Among 13 crystals of three elements, which has a volume per atom of 27.631 Å³? We accept a deviation of 0.700 Å³. The volume per atom comes from PBEsol calculations in VASP, one candidate at a time. The candidates and their known mean atomic mass are as follows.

| candidate | structure | mean atomic mass (u) |
|---|---|---|
| CaLa3In4 | I4mm | 114.51 |
| Al7GaN8 | P3m1 | 23.17 |
| Zn3Cd2O5 | Cm | 50.10 |
| ScInO3 | P3m1 | 41.55 |
| ZrGeO4 | Pmmm | 37.98 |
| TaNbSe5 | Amm2 | 95.53 |
| Zn5Se4S | I-4m2 | 67.48 |
| BaTaTe3 | P6_3/mmc | 140.22 |
| GaCdB4 | Pmmm | 37.56 |
| NdFeNi4 | P-6m2 | 72.48 |
| ZnFe2Ni | P4/mmm | 58.94 |
| ZrHf3N4 | Pm-3m | 85.34 |
| FeCo3Ni2 | P3m1 | 58.34 |

For crystals of three elements, earlier results show that a higher mean atomic mass mostly goes with a larger volume per atom. This guides the choice.

We start with BaTaTe3, which gives 31.064 Å³.

The result exceeds the target, so a lower mean atomic mass is needed. TaNbSe5 has 95.53 u and gives 27.529 Å³.

This crystal fits. No further candidate is needed.